Which biaxial strain in the (010) plane gives NbPb2BiO6 (Amm2) a band gap of 2.079 eV, within 0.007 eV, is the question here, and calculations with r2SCAN in VASP settle it. We restrict the runs to -3, -2, -1 and 0 %, and no intermediate settings are computed.

At 0 %, the first calculation yields 1.981 eV. Because the opening run already sits at the end of the range and falls short of the target, the search can only continue in one direction. The next run uses -2 % and yields 2.078 eV. This meets the target of 2.079 eV within the tolerance, so no further runs are needed.